# A search among crystals of space group Pm that contain selenium for a chosen formation energy

Which of 10 crystals of space group Pm that contain selenium has a formation energy of -0.2409 eV/atom, within 0.0400 eV/atom? We calculate the formation energy with PBE+D3(BJ) in the unnamed code, one candidate at a time. The following table collects the volume per atom of the candidates, as obtained in earlier calculations.

```
candidate      volume per atom (Å³)
Al8Se5S3                     23.467
Sn2SeS3                      23.415
Bi3SbTe3Se3                  30.345
In8Se5S3                     28.405
Hf2TeSe2S                    25.233
As4Se2S2Br3Cl                24.062
Ga8Se5S3                     23.486
ZrHf2WSe3S5                  21.291
BiSbTe2Se                    30.946
NbMo3Se2S6                   18.157
```

The choice is guided by earlier results for crystals of space group Pm that contain selenium, in which a larger volume per atom mostly goes with a higher formation energy.

1. The first candidate is Hf2TeSe2S, and its formation energy comes out as -1.2776 eV/atom.
2. Because the last result is too low, the next choice is BiSbTe2Se, a crystal with a larger volume per atom (30.946 Å³). It gives -0.2238 eV/atom.

This matches the target of -0.2409 eV/atom within the tolerance, so this crystal is the one we were looking for, found after two runs.